Among 13 crystals that contain sulfur, I looked for one with a band gap of 7.6 eV to within 0.1 eV. The calculations were done with PBE0@PBE in GPAW, one candidate at a time. The structures used here come from an earlier relaxation with PBE, not with the method used for these values. Here are the candidates with their mean atomic masses, which are known in advance:

| candidate | structure | mean atomic mass (u) |
|---|---|---|
| SnPb2S4 | Ama2 | 94.5 |
| AgBiS2 | R-3m | 95.2 |
| Na2SO4 | Fddd | 20.3 |
| Al6Cd4SO12 | I-43m | 36.3 |
| Mg4Se3S | Pm-3m | 45.8 |
| Pb2SeS | R-3m | 131.4 |
| BaSr7Zn4S12 | Pm | 58.2 |
| ZnCd2SeS2 | P3m1 | 72.2 |
| GeSnTeS | R3m | 87.8 |
| SnS2 | Fd-3m | 60.9 |
| Ag2S | Pn-3m | 82.6 |
| CdHgS2 | P3m1 | 94.3 |
| Zr2As3PS12 | Pm | 45.7 |

In earlier results for crystals that contain sulfur, the ones with a higher mean atomic mass were mostly the ones whose band gap was smaller, and that guided the order of the search. Starting with ZnCd2SeS2, the result was 2.2 eV. Too low, so the search moved to a lower mean atomic mass. The next candidate, Na2SO4 with 20.3 u, gave 7.6 eV. Since that is close enough to 7.6 eV, this crystal is the one the search was meant to find, and the search ends after two runs.